### Setting the volume per atom of Ti2InC (P6_3/mmc) by means of pressure

The target is a volume per atom of 14.553 Å³ for Ti2InC (P6_3/mmc), with a tolerance of 0.050 Å³. The setting varied is the pressure. Each run uses PBEsol in the unnamed plane-wave code. Calculations are available only at 0, 2.5, 5, 7.5 and 10 GPa.

Run 1 is at 0 GPa and gives 14.667 Å³.

A result that is too high calls for a change of setting. The change is chosen because pressure lowers the volume per atom. 2.5 GPa is taken next. It yields 14.417 Å³. Between 0 GPa and 2.5 GPa there is no further setting. Their results enclose the target of 14.553 Å³. Neither lies within the tolerance. 0 GPa is closest, with 14.667 Å³. The target would be reached at about 1.1 GPa on a straight line.